The question was which of 15 crystals that contain molybdenum had a mean nearest-neighbour distance of 2.5865 Å, within 0.0300 Å. We calculated the mean nearest-neighbour distance one candidate at a time, with PBE+rVV10L in VASP 6.6.1. The table below gave the mean atomic mass of each candidate, known before the search started.

\begin{tabular}{lrr}
\hline
candidate & structure & mean atomic mass (u) \\
\hline
MoSe2 & CdI2 type & 84.6 \\
WMoTe2SeS & P3m1 & 107.7 \\
TiMoTe2Se2 & P-6m2 & 92.8 \\
Cd2WMoO8 & P2 & 52.7 \\
MoSeS & R3m & 69.0 \\
Mo3Si & Pm-3n & 79.0 \\
NbWMo2Ge8 & Pmmm & 87.5 \\
MoN & I4/mmm & 55.0 \\
NbMoTe2Se2 & P-6m2 & 100.3 \\
Mo2TeSeS2 & P3m1 & 77.1 \\
Zr2MoN3 & P-3m1 & 53.4 \\
MoP & WC type & 63.5 \\
WMo & CsCl type & 139.9 \\
Mo2SeS3 & P3m1 & 61.2 \\
MoS2 & P6\_3/mmc & 53.4 \\
\hline
\end{tabular}

For crystals that contain molybdenum, earlier results suggested that when the mean atomic mass was higher, the mean nearest-neighbour distance was mostly larger too. That steered the choice. Our first calculation was for MoP and gave a mean nearest-neighbour distance of 2.4543 Å. The value was too low. Next came Mo2TeSeS2, a crystal with a higher mean atomic mass (77.1 u), and it gave 2.4913 Å. From the last two results, a straight line gave about 112.1 u as the mean atomic mass to aim for. Among the remaining crystals WMoTe2SeS was closest, at 107.7 u, and it gave 2.5710 Å. So this crystal was the one, and the search ended.